It was to be determined at which biaxial strain in the (111) plane the Fermi velocity of MnNi3 (Cu3Au type) comes to 2.25 ×10⁵ m/s within 0.01 ×10⁵ m/s. Calculations were performed with FLEUR at the PBEsol level. No runs can be carried out except at -0.5, 0, +0.5 and +1 %.

At 0 %, a value of 2.28 ×10⁵ m/s was obtained in the first run. The first value lies above the target. To establish which way to proceed, a second run was carried out at +0.5 %. The result was 2.31 ×10⁵ m/s. The last two results, joined by a straight line, place the target at about −0.50 %. At −0.5 %, the nearest setting available, 2.25 ×10⁵ m/s was obtained. The tolerance is met, and the search is concluded with three runs in total.

All runs described above are listed in the table below in the order in which they were performed.

| strain (%) | mean Fermi velocity (×10⁵ m/s) |
|---|---|
| 0 | 2.28 |
| 0.5 | 2.31 |
| −0.5 | 2.25 |